At which biaxial strain in the (0001) plane does the band gap of GaInP2 (R3m) reach 1.222 eV, within 0.010 eV? We answer this with calculations using GLLB-SC in GPAW. All structures had first been relaxed with PBE. The properties were then calculated with another method. Runs can be done at -2, -1, 0, +1 and +2 %, and at no other setting.

Run 1 is at +1 % and gives 1.145 eV.
The result is too low, and one point does not give a direction. A second run at -1 % gives 1.302 eV.
The linear estimate from the last two runs is about 0.0 %. At 0 %, the nearest available setting, the result is 1.228 eV.
The result meets the target of 1.222 eV within the tolerance. The search stops here.